To identify a crystal with a mean nearest-neighbour distance of 2.62 Å (tolerance 0.02 Å) among 11 crystals that contain platinum, candidates were calculated sequentially with PBEsol in VASP 6.6.1. The mean atomic mass of each candidate is already known and is listed below.

```
candidate,mean atomic mass (u)
Ni2PtIrSi4 (Pm),77.1
MnFeNi5Pt (Pmmm),74.9
Al2PtIr (P-3m1),110.3
YPt3 (Cu3Au type),168.5
In7Pt3 (Im-3m),138.9
PtSnS4 (P2/m),73.7
CoCu2Pt3 (P3m1),128.5
La3Pt2 (R-3),161.4
FePt (Imm2),125.5
MnFePd3Pt3 (Amm2),126.9
YCdPt2P (P4/nmm),124.5
```

The selection uses a trend from earlier results for crystals that contain platinum: where the mean atomic mass is higher, the mean nearest-neighbour distance is mostly larger.

For YPt3, the first candidate, the calculated mean nearest-neighbour distance is 2.87 Å.

Above target. Next is MnFePd3Pt3, with a lower mean atomic mass (126.9 u). Result: 2.71 Å.

The linear estimate is a mean atomic mass of about 103.5 u. Among the candidates not yet calculated, Al2PtIr is closest with 110.3 u. It gives 2.58 Å.

A linear estimate from the last two results gives a mean atomic mass of roughly 115.4 u. The closest remaining candidate is YCdPt2P (124.5 u), with a result of 2.63 Å.

This crystal is the one sought, and the search ends.